### Band gap among crystals that contain aluminium

For 9 crystals that contain aluminium, the band gap is calculated successively with GLLB-SC in GPAW until one is found with a value of 1.557 eV, within 0.100 eV. The calculations rest on crystal structures obtained beforehand by relaxation with PBEsol. The mean atomic mass of each candidate is already known and is listed in the following table.

```
candidate            mean atomic mass (u)
Al2InSb3 (I-4m2)                       89
NaAlO2 (R-3m)                          20
Al3SbAs2 (P3m1)                        59
AlInO3 (R3)                            38
Zn2AlGa2InO8 (Pm)                      39
AlInAsP (Pm)                           62
AlGa6InAs2P6 (P1)                      56
Al2GaInSbAs3 (P2_1)                    73
AlIn3As4 (P-4m2)                       84
```

Prior results for crystals that contain aluminium suggest that the band gap is mostly smaller where the mean atomic mass is higher, and the search makes use of this relation.

The search begins with AlGa6InAs2P6, for which the calculation gives 2.157 eV. The value lies above the target. The next candidate is therefore Al3SbAs2, with a higher mean atomic mass of 59 u, and its calculation yields 1.472 eV. This crystal thus satisfies the condition of the search, which ends here.